A worked example: setting the mean nearest-neighbour distance of SnSiO4 (F-43m) through the pressure

This section shows how the pressure needed for a mean nearest-neighbour distance of 1.6659 Å in SnSiO4 (F-43m) can be found by calculation. We accept a deviation of 0.0005 Å and use MACE-MPA-0 in MACE 0.3.16. In the present case, a calculation can be run at 0, 0.5, 1, 1.5 and 2 GPa only.

At 1.5 GPa, the calculated value is 1.6635 Å. The current value is too low. From physics we expect the following: pressure usually brings the atoms closer together. Following this, we continue with 0.5 GPa and obtain 1.6684 Å. The last two runs define a straight line, which crosses the target at approximately 1.01 GPa. At the nearest available setting, 1 GPa, we obtain 1.6659 Å. This lies within the tolerance, and we stop the search at this point.